### Finding the biaxial strain in its plane that gives VClO (single layer) the wanted film height

The task is to find the biaxial strain in its plane at which the film height of VClO (single layer) reaches 5.20 Å, within 0.01 Å. We answer this with SevenNet-l3i5 calculations in SevenNet 0.13.0. The settings we are able to run are -2, -1, 0, +1 and +2 %, and no others.

The first setting is 0 %, which gives 5.30 Å. Too high so far. To see which way the value moves, we try +2 % and get 5.20 Å. That falls within the tolerance, so the search is finished.